At which biaxial strain in the (001) plane does the band gap of GeSnO2 (P4mm) reach 1.009 eV, within 0.030 eV? Calculations with HSE12 in the unnamed plane-wave code answer this. The crystal structures had been relaxed beforehand with another method, rVV10. For this question the available settings are -4.5, -3, -1.5 and 0 %, and the answer must be drawn from among them.

The search starts at -3 %, where the calculation gives 1.217 eV. This is too high, and a single run does not tell us in which direction to move, so a second run is made at -1.5 %. It gives 1.460 eV. Drawing a straight line through the last two results, we expect the target at about -4.3 %. The closest setting we can use is -4.5 %. It gives 0.994 eV. That is within the tolerance, and the search stops here.